Which thickness of a film with (10-10) faces brings the band gap of CdSe (wurtzite) to 1.8 eV, within 0.1 eV? Calculations with PBE+D3(BJ) in CP2K 2026.2 can answer this. Runs are possible at 3.7, 7.5, 11.2 and 14.9 Å and at no other settings.

At 11.2 Å, the calculation gives 1.2 eV. That is too low, and a single run does not show which way to go, so the next run was at 3.7 Å. It gave 1.8 eV. This meets the target within the tolerance. The search is complete after two runs.